The question is which of 11 crystals that contain fluorine has a minimum direct gap of 4.9 eV, within 0.2 eV. We calculate the minimum direct gap with r2SCAN in GPAW 26.7.0, one candidate at a time.

Previous calculations supply the formation energy of each candidate. They are summarised in the following table.

```
candidate         formation energy (eV/atom)
NaCdCO3F (P-6m2)                     -1.8431
CsSnF3 (R3c)                         -2.6680
Cs2BrF (Heusler)                     -2.3267
BaMgCl2F2 (Cm)                       -3.2367
CaF2 (Pmc2_1)                        -4.0225
Cs3PtF5 (P4/mbm)                     -2.4408
LuOF (R-3m)                          -4.1256
Ca2AsF (P-3m1)                       -1.9972
MgZn3F8 (Immm)                       -2.8842
ZnBe2F6 (C222)                       -3.0854
CaCdPF (P4/nmm)                      -1.9353
```

Earlier results for crystals that contain fluorine show that those with a higher formation energy mostly have a smaller minimum direct gap. We use this to guide the choice of candidates.

1. Our first calculation was for Cs3PtF5. Its minimum direct gap is 3.3 eV.
2. Too low. We therefore moved to a lower formation energy and took ZnBe2F6, with -3.0854 eV/atom. It yields 6.7 eV.
3. A linear estimate from the two most recent results gives a formation energy of about -2.7441 eV/atom. The nearest remaining crystal is CsSnF3, with -2.6680 eV/atom, and it gives 4.2 eV.
4. A straight line through the last two results puts the target at a formation energy of about -2.7849 eV/atom. Of the remaining candidates, MgZn3F8 (-2.8842 eV/atom) comes nearest, and it gives 4.9 eV.

This crystal is the one we were looking for, so the search stops here.